**Search of crystals that contain germanium for a wanted minimum direct gap**

The question is which of 15 crystals that contain germanium has a minimum direct gap of 2.65 eV, within 0.20 eV. The minimum direct gap is calculated with HSE06@PBE in GPAW, one candidate at a time. For the structures themselves, a prior relaxation with r2SCAN was used. Already known for every crystal is the mean atomic mass, given in the table below.

| candidate | structure | mean atomic mass (u) |
|---|---|---|
| CsGeI3 | R3m | 117 |
| Ru2SiGe | P2_1 | 76 |
| Ge2BiSbS5 | Cm | 71 |
| Ag2GePbTe4 | Ama2 | 126 |
| Si3Ge3N8 | Cc | 30 |
| RbGeI3 | R3m | 108 |
| SiGe | Imm2 | 50 |
| SiGeO4 | Pnc2 | 27 |
| TlGeI3 | Cmcm | 132 |
| Si2Ge | Imm2 | 43 |
| ZnCdGe2O6 | R3 | 42 |
| Ge2Bi2Te5 | Cm | 133 |
| HfSi4GeN8 | Pm | 34 |
| HfGe2N4 | Pm | 54 |
| Ge3N4 | P6_3/m | 39 |

To pick the next candidate, it helps that earlier results for crystals that contain germanium show the minimum direct gap mostly falling as the mean atomic mass rises: a higher mean atomic mass tends to mean a smaller minimum direct gap. I began with Ge2BiSbS5 and got a minimum direct gap of 0.81 eV. With the last result too low, SiGeO4 follows (mean atomic mass 27 u, which is lower), and it gives 5.32 eV. The last two results, joined by a straight line, reach the target at a mean atomic mass of about 53 u. So next is HfGe2N4, with 54 u, giving 2.94 eV. So the search ends without a match. Going by the results so far and the rule that guided the search, the crystal we want should have a mean atomic mass between 54 u and 71 u, but none of the untried candidates lies in that window. The closest I got was HfGe2N4, at 2.94 eV.